We look for the pressure at which Ge2TeSe (P4/mmm) has a lattice parameter c of 5.704 Å, within 0.003 Å, and run LDA calculations in CP2K to find it. For this question, the data set offers runs at 0, 0.5, 1, 1.5 and 2 GPa and nowhere else.

The first run, at 1.5 GPa, gives 5.674 Å. So far the result is too low. Because pressure usually shortens the lattice parameters, the next run uses 0.5 GPa and obtains 5.702 Å. This lies within the tolerance, so the search stops.